MgZnSeS (P3m1): the biaxial strain in the (0001) plane needed for a wanted mean nearest-neighbour distance

At which biaxial strain in the (0001) plane does the mean nearest-neighbour distance of MgZnSeS (P3m1) reach 2.4511 Å, within 0.0007 Å? I answer this with PET-OMat-S calculations in UPET. The settings I can compute are limited to -1.5, -1, -0.5 and 0 %.

I start at 0 % and obtain 2.4556 Å. So far the result is too high. Because stretching a crystal usually moves its atoms apart, the next run used -1 %. It gives 2.4463 Å. The linear estimate from the last two runs is about -0.48 %. I run the closest setting, -0.5 %, and get 2.4510 Å. This result lies within the tolerance of the target, and I stop after three runs.